The task is to find the thickness of a film with (0001) faces that gives Li2AuP (P6_3/mmc) a work function of 1.82 eV within 0.02 eV. Each run is a PBE calculation in VASP. Runs are restricted to the following settings: 3.9, 7.8, 11.7 and 15.6 Å.

At 15.6 Å, the first calculation gives 1.92 eV. The opening run was at the limit of the settings and gave too high a value. All other settings are therefore on the same side, and 11.7 Å came next. It returned 1.86 eV. Still short of the target, though moving the right way. A run further on at 3.9 Å gives 1.50 eV. The target is bracketed by 3.9 Å and 11.7 Å. A run at 7.8 Å, in between, gives 1.81 eV. That result is within the tolerance of the target, which ends the search.